# Screening crystals of three elements by basal-plane phonon-limited resistivity at 300 K

Among 12 crystals of three elements, we look for one with a basal-plane phonon-limited resistivity at 300 K of 15 μΩ cm within 1 μΩ cm. PBEsol calculations in the unnamed code handle one candidate after the other.

Earlier calculations give the Drude plasma energy of each candidate, listed below.

```
candidate	structure	Drude plasma energy (eV)
TaNb2Mo3	P4/mmm	8.052
Al2RhIr	P3m1	5.861
Ta2RuW	P4/mmm	4.257
HfTiB2	P4/mmm	6.917
Zr2AlSb3	P-4m2	3.661
TiGa2Ag	P4/mmm	4.550
AlCo2Mo	P4/mmm	4.686
AlCuAg2	P3m1	7.157
Zr2TaC3	P-3m1	5.099
ZrHfC2	P-6m2	4.056
CuAgSn2	P-3m1	7.474
HfTaC2	R-3m	6.271
```

Among crystals of three elements, a higher Drude plasma energy mostly goes with a lower basal-plane phonon-limited resistivity at 300 K, according to earlier results. The search uses this to pick candidates.

Zr2AlSb3 comes first and gives a basal-plane phonon-limited resistivity at 300 K of 20 μΩ cm. The result exceeds the target. We pick Zr2TaC3, with a higher Drude plasma energy of 5.099 eV, and obtain 20 μΩ cm. To bring the value down, the next candidate is HfTaC2, with a higher Drude plasma energy of 6.271 eV. It gives 15 μΩ cm. This crystal meets the target, and the search ends.